Step by step: reaching a chosen minimum direct gap in ZnCd3Se4 (Pm) by changing the strain along [100] under uniaxial stress

We want to find the strain along [100] under uniaxial stress at which ZnCd3Se4 (Pm) has a minimum direct gap of 1.502 eV, allowing 0.005 eV either way. Each run is a calculation with HSE06@PBE in GPAW. Before these calculations, the crystal structures had been relaxed with a different method, r2SCAN. Runs are available at 0, +0.8, +1.6 and +2.4 % and at no other settings.

To begin, we try +0.8 %. The result is 1.467 eV. This falls short of the target. To find out which way to move, we make a second run at +1.6 %, which gives 1.431 eV.

A linear estimate from the last two runs points to about +0.02 %. The nearest setting available is 0 %, and there the result is 1.501 eV. That is within the tolerance, and no further runs are needed.